Matching a set value of maximum zone-centre phonon frequency without LO shift in a screen of crystals of space group Pmm2 that contain phosphorus

The question addressed was which of 11 crystals of space group Pmm2 that contain phosphorus attains a maximum zone-centre phonon frequency without LO shift of 344.6 cm⁻¹, within 10.0 cm⁻¹. The maximum zone-centre phonon frequency without LO shift was calculated successively for single candidates, using PET-MAD-S 1.6 with UPET.

The candidates are listed below together with their mean nearest-neighbour distance, taken from earlier calculations.

| candidate | mean nearest-neighbour distance (Å) |
|---|---|
| TaNb3As2P2 | 2.5656 |
| AlGaPN | 2.0660 |
| Cu3AsP | 2.3140 |
| GaSbAsP | 2.4977 |
| InBSbP | 2.2144 |
| GaIn3BiP3 | 2.5295 |
| AlInBiP | 2.5526 |
| AlGa5As4P2 | 2.4152 |
| Al3InSbP3 | 2.4517 |
| Hg3SbP | 2.7145 |
| GaBiAsP | 2.5267 |

For crystals of space group Pmm2 that contain phosphorus, it was found earlier that the maximum zone-centre phonon frequency without LO shift is mostly lower where the mean nearest-neighbour distance is larger. This trend is used in selecting candidates.

1. A first calculation for Cu3AsP gave 363.6 cm⁻¹.
2. A result above the target was obtained, so AlGa5As4P2 was selected, having a larger mean nearest-neighbour distance of 2.4152 Å. The calculation gave 395.5 cm⁻¹.
3. For AlGa5As4P2, the deviation from the target increased, in contradiction to the rule of thumb. Factors other than the mean nearest-neighbour distance must contribute, and further candidates were considered. Since the last result was too high, a candidate with a larger mean nearest-neighbour distance was taken. For Al3InSbP3 (2.4517 Å), 423.9 cm⁻¹ was obtained.
4. The result for Al3InSbP3 moved away from the target, contrary to the rule of thumb. The mean nearest-neighbour distance is therefore not the only factor, and the search was continued. A result above the target was obtained, so AlInBiP was selected, having a larger mean nearest-neighbour distance of 2.5526 Å. The calculation gave 361.4 cm⁻¹.
5. A linear estimate from the last two results placed the target at a mean nearest-neighbour distance of about 2.5797 Å. The nearest candidate left was TaNb3As2P2 (2.5656 Å), which gave 347.8 cm⁻¹.

This crystal is therefore the one that was sought, and the search is ended.